We search 12 crystals of space group P3m1 for one with a maximum zone-centre phonon frequency without LO shift of 871.73 cm⁻¹, give or take 20.00 cm⁻¹, running PBE in GPAW for one candidate at a time. Earlier calculations give the bulk modulus for each candidate, listed in the table below.

```
candidate  bulk modulus (GPa)
Na3Li3Bi2               19.19
Cd2AsCl                 24.98
GaB2P3                 115.45
ScCuTe2                 54.17
SiSnC2                 158.11
Zn3TeSeS                54.78
Si2Ge3Sn3               51.12
InAlN2                 152.50
Al3SbAs2                59.79
Na3Li3As2               26.88
ZnBeCdTe3               43.43
Si2SnC3                173.89
```

Earlier results for crystals of space group P3m1 show that those with a higher bulk modulus mostly have a higher maximum zone-centre phonon frequency without LO shift. This guides the choice of candidates.

1. Starting candidate Al3SbAs2. Result: 358.62 cm⁻¹.
2. Since the value is too low, we try Si2SnC3, which has a higher bulk modulus (173.89 GPa). Result: 866.68 cm⁻¹.

That matches 871.73 cm⁻¹, and the search ends with this crystal after two runs.